Searching over biaxial strain in the (001) plane for a target density in Ga3InSb2As2 (Pm)

Using PET-OMat-S in UPET, I searched for the biaxial strain in the (001) plane that brings the density of Ga3InSb2As2 (Pm) to 5.45 g/cm³, within 0.01 g/cm³. The settings are limited to -3, -2, -1 and 0 %, so any run has to use one of them.

I began with a run at -1 % and got 5.29 g/cm³. The value so far is too low. Since stretching a crystal usually lowers its density, I moved to -3 %, which gave 5.45 g/cm³. Since this lies within the tolerance, no further runs were needed. The search took two runs in total.